### The formation energy across crystals of space group Cmmm: looking for a given value

The goal is to find which of 10 crystals of space group Cmmm has a formation energy of −0.2632 eV/atom, within 0.0300 eV/atom. The formation energy is calculated with PBE in CP2K, one candidate at a time. The table below lists the mean nearest-neighbour distance of each candidate. These values come from earlier calculations.

| candidate | mean nearest-neighbour distance (Å) |
|---|---|
| Hf2AlGa | 2.9644 |
| ZrTi3O8 | 1.9750 |
| NiSi | 2.4606 |
| AgW | 2.6920 |
| GeSnSe4 | 2.6425 |
| V2Se5 | 2.4125 |
| Ta3NbC4 | 2.2218 |
| WMo | 2.7463 |
| W2MoSe9 | 2.4717 |
| TiTa3 | 2.8524 |

We use a trend to guide the search. For crystals of space group Cmmm, earlier results link a larger mean nearest-neighbour distance to a higher formation energy in most cases.

I started with GeSnSe4. The calculation gives 0.0019 eV/atom.

The last result is above the target. So I looked for a smaller mean nearest-neighbour distance. W2MoSe9 has a mean nearest-neighbour distance of 2.4717 Å and gives 0.1427 eV/atom.

With W2MoSe9, the search moved in the wrong direction. This goes against the rule of thumb. Other things besides the mean nearest-neighbour distance must matter. The next step follows. Since the value is too high, the search moves to a smaller mean nearest-neighbour distance. The next candidate is V2Se5, with 2.4125 Å. It gives −0.2999 eV/atom.

This result is too low. So the next candidate should have a larger mean nearest-neighbour distance. I chose NiSi, with a mean nearest-neighbour distance of 2.4606 Å. It gives −0.2423 eV/atom.

The target of −0.2632 eV/atom is met within the tolerance. The search over crystals took four runs.